The aim here is to find the biaxial strain in the (100) plane that gives VO2 (I4/mmm) a strain normal to the plane of −2.301 %, within 0.200 %. All runs use PBEsol, in Quantum ESPRESSO. The calculations cover only the settings -1, -0.5, +0.5 and +1 %.

The first run, at −1 %, gives 1.620 %. So far the value is too high. It is known that a crystal that is stretched in a plane usually gets thinner across it. The search therefore moves to −0.5 %, which gives 0.878 %. The result moved the right way, not far enough. The search goes on to +0.5 %, which gives −1.034 %. A straight line through the last two points crosses the target at about +1.16 %. The run at +1 %, the nearest setting, gives −2.238 %. This meets the target of −2.301 % within the tolerance. The search is complete.